Using VASP and rev-vdW-DF2, we sought the biaxial strain in the (001) plane at which the in-plane stress of GeSnSeS (Pmc2_1) comes to -1.923 GPa, with a tolerance of 0.200 GPa. The possible settings are -2, -1, +1 and +2 %, and no others.

Starting at +2 %, we obtain 1.476 GPa. So far the result is too high, and more stretching needs more tensile stress. The search therefore moves to +1 %, with 0.799 GPa. A straight line through the last two runs reaches the target near -3.0 %. The nearest available setting, -2 %, gives -1.917 GPa. The result is within tolerance, which ends the search after three runs.

All runs, in the order made:

| strain (%) | in-plane stress (GPa) |
|---|---|
| 2 | 1.476 |
| 1 | 0.799 |
| -2 | -1.917 |